**Search among crystals that contain tantalum for a given shear modulus**

One candidate at a time, the shear modulus of 13 crystals that contain tantalum is calculated with PBE+D3(BJ) in the unnamed code until one lies within 1.00 GPa of 22.11 GPa. Listed below is the volume per atom of every candidate, as obtained in earlier calculations.

```
candidate,structure,volume per atom (Å³)
TaSe2,Pa-3,21.105
TaAsBr8,P2/m,29.747
TaWS4,Pmma,18.124
TaMoSe2S2,P-6m2,19.228
HfTaSe4,C2/m,22.417
HfTaSeS3,P3m1,20.619
TaWS4,Cm,17.897
TaSnSe4,P-3m1,23.307
TiTaSe4,P-6m2,20.641
Ta2Br5Cl3,Cm,27.359
Ta3NbSeS7,P3m1,18.707
TaSnSe4,P2/m,24.205
TaBiBr8,P2/m,32.023
```

For crystals that contain tantalum, earlier results point to a link: a larger volume per atom usually comes with a lower shear modulus. The search uses this as a guide.

1. For TaSe2, the first candidate, the shear modulus comes out as 34.52 GPa.
2. This is too high, so a crystal with a larger volume per atom is next: TaSnSe4 (P2/m), with 24.205 Å³. It gives 22.54 GPa.

This crystal is the one the search was looking for, found after two runs.